### Searching crystals of the CdI2 type for a given density

Which of 10 crystals of the CdI2 type has a density of 12.448 g/cm³, within 0.400 g/cm³? I calculate the density with r2SCAN+SOC in the unnamed code, one candidate at a time. I list the known mean atomic mass for each candidate here.

```
candidate  mean atomic mass (u)
Zr2S                         72
Zr2N                         65
Ta2C                        125
Zr2C                         65
V2C                          38
Ti2C                         36
Hf2N                        124
Mo2C                         68
W2C                         127
Ti2N                         37
```

I choose the candidates using a trend from earlier results: among crystals of the CdI2 type, the density is mostly higher where the mean atomic mass is higher.

Starting with W2C, I find 16.853 g/cm³.

The result is above the target. I therefore choose Zr2S, with a lower mean atomic mass of 72 u, and get 5.841 g/cm³.

This is too low, so I take a crystal with a higher mean atomic mass next: Ta2C, whose mean atomic mass is 125 u. It gives 15.014 g/cm³.

Too high. The next candidate should have a lower mean atomic mass, so I pick Hf2N (124 u), which gives 13.278 g/cm³.

At this point I have to report that the search found nothing. From the rule I followed and the results collected, the mean atomic mass of the wanted crystal should lie between 72 u and 124 u. No candidate still on my list has a mean atomic mass in that range. For comparison, the closest result was Hf2N's, 13.278 g/cm³.